The task is to pick, from 10 crystals of space group I-43d, the one whose formation energy is -0.593 eV/atom within 0.040 eV/atom. We work through the candidates one by one, using PBE in VASP 6.6.1. Earlier calculations give the volume per atom for every candidate, as shown in the following table.

| candidate | volume per atom (Å³) |
|---|---|
| Tb3Ni3Ge4 | 18.72 |
| Si3P4 | 18.85 |
| Ho3Ni3Sb4 | 21.12 |
| Si3As4 | 21.70 |
| Si3N4 | 9.75 |
| Si3Sb4 | 27.39 |
| Dy3Ni3P4 | 17.01 |
| Nd3Ni3Bi4 | 24.01 |
| Tm3Co3Bi4 | 22.53 |
| Ho3Co3Ge4 | 18.33 |

When we look at earlier results for crystals of space group I-43d, a larger volume per atom tends to go with a higher formation energy. That gives us a sensible way to choose. Our first calculation is for Si3P4, with a result of 0.043 eV/atom. Too high. The next candidate should have a smaller volume per atom, so we take Si3N4, at 9.75 Å³, and get -1.000 eV/atom. We are below the target, so we go to Dy3Ni3P4, whose volume per atom of 17.01 Å³ is larger. This gives -0.968 eV/atom. Too low. The next candidate should have a larger volume per atom, so we take Tb3Ni3Ge4, at 18.72 Å³, and get -0.604 eV/atom. This is within the tolerance of the target, so this crystal is the one we were looking for.